The task was to find which of 9 crystals of space group R3m had a minimum direct gap of 1.9 eV, within 0.1 eV. The minimum direct gap was calculated with LDA in Quantum ESPRESSO for one candidate at a time. The crystal structures used here had been relaxed beforehand with PBEsol.

The following table lists the candidates with their mean atomic mass, which did not need to be calculated.

```
candidate    mean atomic mass (u)
GaInN2                       53.1
AlGaIn2N4                    47.8
AlBSbAs                      58.6
Al8As5P3                     42.7
Sc4GaN5                      32.0
Zn4HgTe5                    110.0
Ge4SnTe2Se3                  90.1
InAlSb2                      96.3
NaCNO                        16.3
```

The choice was guided by earlier results for crystals of space group R3m, in which a higher mean atomic mass was mostly found together with a smaller minimum direct gap.

1. First, GaInN2 was calculated, giving a minimum direct gap of 0.3 eV.
2. Because the result was too low, the search turned to a lower mean atomic mass. NaCNO, with a mean atomic mass of 16.3 u, gave 4.4 eV.
3. The last two results, joined by a straight line, pointed to a mean atomic mass of about 38.7 u. The next candidate was therefore Al8As5P3, with 42.7 u, and it gave 1.9 eV.

This was the crystal that was being looked for, so the search ended.